# Matching a wanted effective electron mass with one of the crystals of three elements

The task: among 10 crystals of three elements, find one with an effective electron mass of 0.56 mₑ, within 0.04 mₑ. Each candidate takes an LDA calculation in Quantum ESPRESSO 7.5, run one after another. The crystal structures were relaxed beforehand with another method, PBE+D3(BJ).

Each candidate's band gap is known from earlier calculations and is shown below.

| candidate | structure | band gap (eV) |
|---|---|---|
| W2Te3Se | P-6m2 | 0.40 |
| Al2PN | P-6m2 | 0.30 |
| W4Te3Se5 | P3m1 | 0.41 |
| ScTaCl8 | P2 | 1.97 |
| AlGaO3 | R3m | 1.87 |
| HfCdCl6 | R3 | 3.46 |
| HfPtS4 | P2/m | 0.57 |
| Cu2ICl | P4mm | 0.79 |
| Mg2AsI | R3m | 0.63 |
| BiSbBr6 | C2 | 2.16 |

Earlier results show a rule for crystals of three elements: if the band gap is larger, the effective electron mass is mostly larger too. The choice follows this rule. The first candidate is Al2PN, with an effective electron mass of 0.13 mₑ. Since the value is too low, the next candidate has a larger band gap: Cu2ICl with 0.79 eV, giving 0.22 mₑ. This lies below the target. A crystal with a larger band gap comes next, namely AlGaO3 (1.87 eV), and the result is 0.30 mₑ. That is too low, so the next crystal should have a larger band gap: BiSbBr6, with 2.16 eV. It gives 0.57 mₑ. This crystal meets the target within the tolerance, and the search ends after four runs.